Calculations with PBEsol in GPAW were used to find the share of Cd replaced by Hg at which CdTe (zinc blende) attains a density of 6.37 g/cm³, within 0.10 g/cm³. Results can be obtained at 0, 25, 50, 75 and 100 %, and at no other settings.

At 0 %, the first calculation yielded 5.89 g/cm³. With the first run placed at the end of the range and its value found to be too low, the settings on one side were excluded. The calculation at 25 % followed and gave 6.40 g/cm³.

This lies within the tolerance, and the search was ended after two runs. Exactly 6.37 g/cm³ would be obtained at about 23.5 %, according to interpolation between the runs.